### Ag3Pt (Cu3Au type): biaxial strain in the (001) plane required for a target volume per atom

The aim is the biaxial strain in the (001) plane that brings the volume per atom of Ag3Pt (Cu3Au type) to 16.15 Å³, within 0.01 Å³. Calculations with PBEsol in VASP answer this. Runs exist for 0, +0.75, +1.5 and +2.25 % and for no other setting.

The first run, at 0 %, gives 16.09 Å³. The current value is too low, and stretching a crystal usually gives it more volume. Accordingly, +1.5 % is tried next and yields 16.21 Å³. A linear estimate from the last two runs puts the target at about +0.75 %. The nearest setting available is +0.75 %, which gives 16.15 Å³. This is within tolerance of the target, and the search ends.

Below, each run is listed in the order in which it was carried out.

```
strain (%)  volume per atom (Å³)
0                          16.09
1.5                        16.21
0.75                       16.15
```